**Finding the strain along [100] under uniaxial stress at which Sr4In2PN (Amm2) reaches a given transverse strain**

The task is to determine at which strain along [100] under uniaxial stress the transverse strain of Sr4In2PN (Amm2) comes to 0.6 % within 0.1 %. Each run is a PBE calculation in the unnamed plane-wave code. In this exercise the calculations can be carried out only at the settings -2, -1, +1 and +2 %, so the answer must be chosen from among these values.

We begin at -1 % and obtain 0.3 %. At this stage the value is too low. It is known that a crystal that is stretched in one direction usually shrinks across it, and so the setting -2 % should bring the value closer to the target. The run gives 0.7 %. The result is within the tolerance of the target, so we stop here, having made two runs. An interpolation between the runs places the exact value of 0.6 % at about -1.75 %.